To find the share of Sb replaced by As that gives InSb (zinc blende) a mean nearest-neighbour distance of 2.672 Å (within 0.009 Å), we ran a series of PBEsol calculations in VASP 6.6.1. Only the settings 0, 25, 50, 75 and 100 % can be used here, so any value in between has to be judged from these runs.

The first run, at 50 %, gives 2.703 Å. The value is above the target. With only one point we cannot tell the direction, so we try 25 %, which gives 2.731 Å. Fitting a straight line to the last two runs gives about 78 %. The nearest available setting, 75 %, yields 2.672 Å. That meets the target within the tolerance, which ends the search after three runs.